## Worked example: choosing from oxygen vacancies by defect formation energy

The task is to find, among 8 oxygen vacancies, a crystal whose defect formation energy is 5.15 eV within 0.10 eV. Each candidate is calculated in turn with PBE, using VASP. For each candidate the maximum shift of a host atom has been calculated before, and the values are listed in the table.

| candidate | crystal structure | defect | max. shift of a host atom (Å) |
|---|---|---|---|
| Ba2ZrTiO6 | Fm-3m | O vacancy, cell of 29 atoms | 0.106 |
| MgZnO2 | C2/m | O vacancy (next to 3 Mg and 3 Zn), cell of 31 atoms | 0.335 |
| SiGeSn2O8 | I-4 | O vacancy (next to 1 Ge), cell of 23 atoms | 0.312 |
| SiSn3O8 | Cmmm | O vacancy (next to 3 Sn), cell of 23 atoms | 0.165 |
| In2SiGeO7 | Cm | O vacancy (site 2 of 5), cell of 32 atoms | 0.683 |
| TiSiO4 | Pnc2 | O vacancy (next to 1 Si and 2 Ti), cell of 23 atoms | 0.081 |
| Zn5CdO6 | Pmm2 | O vacancy (site 1 of 4), cell of 23 atoms | 0.441 |
| ZrHf3O8 | Amm2 | O vacancy (site 6 of 6), cell of 23 atoms | 0.087 |

We are guided by earlier results for oxygen vacancies: within this group, a larger maximum shift of a host atom mostly goes with a lower defect formation energy.

1. The first candidate is the O vacancy in Zn5CdO6, whose defect formation energy comes out at 3.23 eV.
2. To bring the value up, we move to the O vacancy in Ba2ZrTiO6, whose maximum shift of a host atom of 0.106 Å is smaller. Its result is 5.92 eV.
3. A straight line through the last two results puts the target at a maximum shift of a host atom of about 0.202 Å. Of the candidates left, the O vacancy in SiSn3O8 (0.165 Å) comes nearest, and it gives 3.86 eV.

The search closes without a result. Both the rule used to choose candidates and the values computed so far point to a maximum shift of a host atom in the interval from 0.106 Å to 0.165 Å, and no candidate left untested lies in it. Of the crystals examined, the O vacancy in Ba2ZrTiO6 came closest, at 5.92 eV.